The question addressed here is what biaxial strain in the (11-20) plane gives GaP (R-3m) a maximum zone-centre phonon frequency without LO shift of 447 cm⁻¹, allowing a deviation of 1 cm⁻¹. It is answered by calculations with PBEsol in the unnamed plane-wave code. Only the following settings can be computed: -1, -0.5, 0, +0.5 and +1 %.

The search begins at 0 %, where the result is 459 cm⁻¹.

The result lies too high, and one run alone does not indicate the direction of change. A second calculation at +1 % yields 448 cm⁻¹. This value meets the target within the tolerance, and the search is therefore complete.